### The biaxial strain in the (0001) plane at which Ge2Sn (P3m1) reaches a target density

At which biaxial strain in the (0001) plane does the density of Ge2Sn (P3m1) come to 5.51 g/cm³, within 0.01 g/cm³? Calculations with PET-MAD-S 1.6, run in UPET, are used to find out. Runs can be carried out at -2.25, -1.5, -0.75 and 0 %, and nowhere in between.

The initial calculation, at 0 %, returns 5.39 g/cm³.

At this stage the result is too low. It is known that stretching a crystal usually lowers its density, so the search moved to −1.5 %, which gave 5.51 g/cm³.

This lies within the tolerance, so the search ends here.